### A screen of crystals of space group Cmcm by mean nearest-neighbour distance

We look for a crystal with a mean nearest-neighbour distance of 2.88 Å, allowing 0.04 Å, among 12 crystals of space group Cmcm. One candidate at a time is calculated with PBE in VASP. The table below lists each candidate with its mean atomic mass, which is known in advance.

\begin{tabular}{lr}
\hline
candidate & mean atomic mass (u) \\
\hline
VSi2 & 36 \\
Co2Mo3Si3 & 61 \\
K2AgAs & 65 \\
NaCrF3 & 26 \\
WB & 97 \\
TiCuGe & 61 \\
RbHgSe & 122 \\
AlIn3Te4 & 110 \\
SrCuO2 & 46 \\
Li2AgBi & 83 \\
SrCoSO & 49 \\
ZrCoH3 & 31 \\
\hline
\end{tabular}

For crystals of space group Cmcm, previous results suggest a simple guide: where the mean atomic mass is higher, the mean nearest-neighbour distance is mostly larger as well. The candidates are picked with this in mind.

The first candidate is RbHgSe, with a mean nearest-neighbour distance of 3.10 Å. Because this is too high, we try AlIn3Te4, which has a lower mean atomic mass (110 u), and obtain 2.88 Å. This is close enough to 2.88 Å, so this crystal is the answer to the search.